The aim is to find, among 9 crystals that contain hafnium, one whose minimum direct gap comes to 2.014 eV, within 0.100 eV. I ran HSE06 in VASP for one candidate at a time. I took the crystal structures as relaxed with r2SCAN+rVV10 and did not relax them again. For all candidates the mean atomic mass was known beforehand, as listed here.

| candidate | structure | mean atomic mass (u) |
|---|---|---|
| HfSn2Se3S3 | Cm | 83 |
| HfTi2GeO8 | Pmm2 | 40 |
| ZrHfSe4 | P2/m | 98 |
| HfS2 | CdI2 type | 81 |
| HfPtSe4 | C2/m | 115 |
| Hf2TiS6 | P-31m | 66 |
| HfPt2SnSe8 | P2/m | 110 |
| HfSnO3 | R-3 | 69 |
| Hf2TiSe4S2 | P-3m1 | 87 |

Earlier results show that, among crystals that contain hafnium, a higher mean atomic mass mostly goes with a smaller minimum direct gap. This guided which candidate I tried next. I started with HfPt2SnSe8, whose minimum direct gap came out as 1.389 eV. To bring the value up, I turned to a crystal with a lower mean atomic mass. That was ZrHfSe4, at 98 u, which gave 1.267 eV. ZrHfSe4 did not follow the rule of thumb: its result moved away from the target. So the mean atomic mass is only part of the picture, and the search continued. To bring the value up, I turned to a crystal with a lower mean atomic mass. That was HfSn2Se3S3, at 83 u, which gave 1.571 eV. A straight line through the last two results puts the target at a mean atomic mass of about 61 u. Of the candidates left, Hf2TiS6 comes nearest with 66 u, and it gave 2.015 eV. That is the crystal I was looking for: Hf2TiS6, with 2.015 eV, found in four runs.